Setting thickness of a film with (110) faces so that GaP (zinc blende) has the wanted minimum direct gap

We look for the thickness of a film with (110) faces that brings the minimum direct gap of GaP (zinc blende) to 1.81 eV, within 0.01 eV, calculating each setting with PBE+D3(BJ) in GPAW. The settings available for the runs are 3.8, 7.7, 11.5 and 15.4 Å, and no others.

Run one is at 7.7 Å. It gives 1.86 eV.

That is too high. One run does not show which way to go, so a second run follows at 15.4 Å. It gives 1.79 eV.

Between 7.7 Å and 15.4 Å the value crosses the target, so we place the next run at 11.5 Å. The result is 1.81 eV.

This is within the tolerance, so the search ends here.